Using r2SCAN+D4 in VASP, I searched for the pressure at which GaSb (zinc blende) has a density of 6.116 g/cm³, to within 0.030 g/cm³. The available runs cover 0, 2, 4, 6 and 8 GPa and nothing in between.

I start at 0 GPa and get 5.587 g/cm³. With the value too low, I used what is known from physics: pressure raises the density. That pointed me to 4 GPa, and the run gave 5.944 g/cm³. A straight line through the last two runs reaches the target at about 5.9 GPa. The nearest setting available is 6 GPa, which gives 6.096 g/cm³. That is within the tolerance, so I ended the search here after three runs.